For PbSe (single layer), the share of Se replaced by S that gives a lattice parameter a of 4.3861 Å, within 0.0080 Å, is sought with optB88-vdW calculations in CP2K. The search is limited to runs at 0, 37.5, 50, 87.5 and 100 %.

Starting at 87.5 % gives 4.2948 Å.

That is too low, and one run does not show which way to go. A second run at 50 % gives 4.3690 Å.

A straight line through the last two runs reaches the target at about 41 %. The nearest available setting, 37.5 %, gives 4.3883 Å.

That is close enough to 4.3861 Å, within tolerance, so no further run is made.